### Determination of the pressure that gives LaB6 (Pm-3m) a prescribed mean nearest-neighbour distance

For LaB6 (Pm-3m), the pressure is sought at which the mean nearest-neighbour distance equals 1.840 Å, within 0.001 Å. Calculations with WC, carried out in GPAW 26.7.0, provide the answer. Only the settings 0, 2, 4, 6 and 8 GPa are accessible to calculation.

The search begins at 6 GPa, where the value obtained is 1.826 Å. The next run uses 4 GPa and gives 1.833 Å. This setting was chosen because the value so far was too low, and pressure usually brings the atoms closer together.

A straight line through the last two runs reaches the target at about 2.0 GPa. The nearest available setting is 2 GPa, which gives 1.840 Å. This result agrees with the target of 1.840 Å within the tolerance, and the search ends after three runs.